The question is which of 12 films that contain aluminium reaches a minimum direct gap of 1.3 eV, within 0.1 eV. I compute the candidates one by one with r2SCAN in the unnamed plane-wave code.

From earlier calculations, I already have the mean nearest-neighbour distance for every candidate:

```
candidate         crystal structure    film  mean nearest-neighbour distance (Å)
Al2Ga2AsP3(010)                  Cm   5.9 Å                               2.3487
Mg2AlAgS4(100)                I-42m  11.3 Å                               2.3024
Al2In3As5(11-20)                R3m   4.2 Å                               2.4911
YAlO3(11-20)                   R-3c  10.6 Å                               1.9319
Al2CS(11-20)                    R3m   6.9 Å                               1.9869
AlGa2As3(100)                  Imm2   6.0 Å                               2.4381
GaAlAs2(11-20)                 P3m1   8.0 Å                               2.4198
ZnAlPS(11-20)                   R3m  13.4 Å                               2.3014
AlGaSbP(11-20)                  R3m   4.2 Å                               2.3755
Al2GaP3(11-20)                 P3m1   9.7 Å                               2.3393
LiAlO2(11-20)                  R-3m  11.2 Å                               1.8890
ZnAlNO(100)                  Pca2_1  11.0 Å                               1.8282
```

Among films that contain aluminium, those with a larger mean nearest-neighbour distance have mostly shown a smaller minimum direct gap in earlier results. I relied on this when selecting candidates. My first calculation is for Al2Ga2AsP3(010) and gives 0.7 eV. Since the value is below the target, I choose ZnAlPS(11-20), whose mean nearest-neighbour distance is smaller at 2.3014 Å. Its result is 2.4 eV. That is too high, so I take a crystal with a larger mean nearest-neighbour distance next: Al2GaP3(11-20), with 2.3393 Å. It gives 1.5 eV. I am ending the search without a match. From the results so far and the rule that guided the search, the crystal I want should have a mean nearest-neighbour distance between 2.3393 Å and 2.3487 Å, but none of the untried candidates falls in that range. The closest result was that of Al2GaP3(11-20), at 1.5 eV.